To settle which biaxial strain in its plane yields a mean nearest-neighbour distance of 2.5637 Å for Sc2PICl2 (single layer), within 0.0010 Å, a series of PBEsol calculations was run in GPAW. Because runs can only be performed at -3, -1.5, 0, +1.5 and +3 %, the question comes down to choosing among these settings.

A first calculation at -1.5 % yields 2.5669 Å. So far the result is too high. Physics offers a guide here: stretching a crystal usually moves its atoms apart. Following that hint, the next run uses -3 % and yields 2.5617 Å. In the end no setting hits the mark. The neighbouring settings -3 % and -1.5 % give results that bracket the target of 2.5637 Å, yet neither falls within the tolerance. The closer of the two is -3 %, at 2.5617 Å, and a straight line between the two results would reach the target at roughly -2.4 %.